### Which biaxial strain in the (0001) plane gives AuSn (NiAs type) the strain normal to the plane we want?

I want the strain normal to the plane of AuSn (NiAs type) to come to -1.529 %, within 0.300 %, and I search for the biaxial strain in the (0001) plane that achieves this with CHGNet 0.3.0 calculations in the chgnet package. Runs are available at -2, -1, +1 and +2 % and at no other setting.

I begin with +2 %, which yields -2.772 %.

The current result is too low. I use the fact that a crystal that is stretched in a plane usually gets thinner across it to choose the side, and run +1 %. The result is -1.506 %.

This is within the tolerance of the target, so I stop here after two runs.